At which biaxial strain in the (100) plane does the density of ZrTi3Se8 (P-4m2) reach 5.315 g/cm³, to within 0.020 g/cm³? Calculations with GFN1-xTB in tblite answer this. The available settings are -2, -1, 0, +1 and +2 %, and no others.

The search begins at 0 %, which gives 5.221 g/cm³. So far the result is too low. It is known that stretching a crystal usually lowers its density. The search therefore moves to -1 %, which gives 5.308 g/cm³. The result is within the tolerance. The search is complete after two runs.